This section records a search for the thickness of a film with (0001) faces at which the work function of Rh3Si2 (P-3m1) equals 4.650 eV to within 0.010 eV. All runs used PBEsol in GPAW 26.7.0. My runs can be set up at 5, 10.1, 15.1 and 20.2 Å and nowhere else.

I started at 15.1 Å, which gives 4.747 eV. This is above the target. To learn which way to go, I made a second run at 20.2 Å and obtained 4.788 eV. Wrong direction. On the other side, at 10.1 Å, the result is 4.644 eV. This is within the tolerance, so I ended the search here.